Using r2SCAN in VASP 6.6.1, the pressure is varied until the maximum zone-centre phonon frequency without LO shift of V3Si (Pm-3n) lies within 2 cm⁻¹ of 373 cm⁻¹. The available settings were limited to 0, 4, 8 and 12 GPa.

At 4 GPa, the first run yields 363 cm⁻¹. This is too low, and one run does not show which way to go, so a second run is made at 0 GPa. It gives 350 cm⁻¹. Drawing a straight line through the last two results puts the target at about 7.1 GPa. Of the available settings, 8 GPa is nearest, and it gives 374 cm⁻¹. Here the target of 373 cm⁻¹ is met within the tolerance, after three runs in total.